The volume per atom of Pt (fcc) depends on the strain along [110] under uniaxial stress. Target: 15.253 Å³, tolerance 0.004 Å³. Each run is an r2SCAN calculation in the unnamed code. Runs are possible at -2.4, -1.6, -0.8 and 0 % only.

Start at 0 %. Result: 15.303 Å³. The last result was too high. The next step follows because stretching a crystal usually gives it more volume. It is -1.6 %, which gives 15.254 Å³. This is within the tolerance. The search ends after two runs.